For W2MoS9 (Cmmm), the mean nearest-neighbour distance should be 2.3143 Å, within 0.0008 Å. Which pressure gives this? PET-OMAD-S calculations in UPET are used to find out. The available settings are 0, 0.5, 1 and 2 GPa, and no others.

The first run is at 0 GPa. It gives 2.3224 Å.

The value so far is too high. We know that pressure usually brings the atoms closer together. So the next setting is 0.5 GPa. It gives 2.3184 Å.

A linear estimate from the last two runs gives about 1.01 GPa. The closest setting we can use is 1 GPa. The result is 2.3146 Å.

This meets the target 2.3143 Å. No further runs are needed.